At which biaxial strain in the plane normal to [001] does the shortest interatomic distance of Si (P6_3/mmc) attain 2.32 Å, within a tolerance of 0.01 Å? This question is addressed by r2SCAN calculations in the unnamed code. The set of settings at which runs were possible comprises -1.88, -0.77, 0 and +0.59 % and no others.

A first calculation is made at 0 %, giving 2.35 Å. The current value is too high. As stretching a crystal usually moves its atoms apart, the appropriate next setting is -1.88 %, for which the calculation returned 2.32 Å. This value lies within the tolerance, and the search therefore ends after two runs.